For MgFe4NiO8 (R3m), the biaxial strain in the (0001) plane that gives a band gap of 0.60 eV within 0.01 eV is determined with r2SCAN, using VASP. The available settings are limited to -2.4, -1.6, -0.8 and 0 %.

A first run is made at -2.4 % and gives 0.57 eV.

The first run was made at one end of the available settings, and its value was too low. Only settings on one side remain, so -1.6 % was run next. It gave 0.60 eV. The search is concluded after two runs. The setting -1.6 % gives 0.60 eV, which meets the target of 0.60 eV.